# Finding the pressure at which RuMoCN (P-6m2) reaches a given mean nearest-neighbour distance

This search looked for the pressure that brought the mean nearest-neighbour distance of RuMoCN (P-6m2) to 2.1223 Å, with a tolerance of 0.0005 Å, using PBEsol in VASP 6.6.1. The set of settings at which runs could be made was restricted to 0, 2, 4 and 6 GPa.

Starting at 0 GPa, the calculated value was 2.1315 Å. At this point the result was too high. It is known that pressure usually brings the atoms closer together. The search therefore moved to 2 GPa, which gave 2.1284 Å. A linear estimate from the last two runs put the target at about 5.9 GPa, so the next run was made at the nearest available setting, 6 GPa. It gave 2.1222 Å. With the result within the tolerance around the target of 2.1223 Å, the search was complete after three runs.

The runs are tabulated below in the order in which they were performed.

| pressure (GPa) | mean nearest-neighbour distance (Å) |
|---|---|
| 0 | 2.1315 |
| 2 | 2.1284 |
| 6 | 2.1222 |